The following runs, performed with PBEsol in VASP, seek the pressure that brings the melting point of Cu (fcc) to 1646.7 K, with a tolerance of 10.0 K. A machine-learned potential gave a first melting point, which was then corrected to PBEsol. Calculations are available only at the following settings: 0, 1.5, 3 and 6 GPa.

A first calculation at 0 GPa returns 1433.5 K. At the extreme setting used first, the value was too low. This leaves only the settings on one side to be tried. The run at 3 GPa gives 1530.1 K. From the last two runs, a linear estimate puts the target at about 6.6 GPa. Of the settings available, 6 GPa lies closest, and there the result is 1643.7 K. This is close enough to the target of 1646.7 K to satisfy the tolerance. The search therefore ends, having required three runs.